The aim is to find the share of O replaced by F at which the lattice parameter a of RhO2 (rutile) reaches 4.46 Å, within 0.01 Å. Calculations with PBEsol in VASP 6.6.1 answer this. Only the settings 0, 6.25, 12.5 and 25 % were available for the runs.

The starting point is 12.5 %. It gives 4.51 Å. This is too high. One run does not show which direction to go, so a second run is made at 25 %. It gives 4.58 Å. By a linear estimate, the target lies at roughly 3.6 %. The run is made at 6.25 %, the nearest available setting. It returns 4.48 Å. The last two runs suggest, on a straight line, a setting of about 2.5 %. The closest available choice is 0 %, which gives 4.46 Å. The result falls within the tolerance. In total, the search took four runs.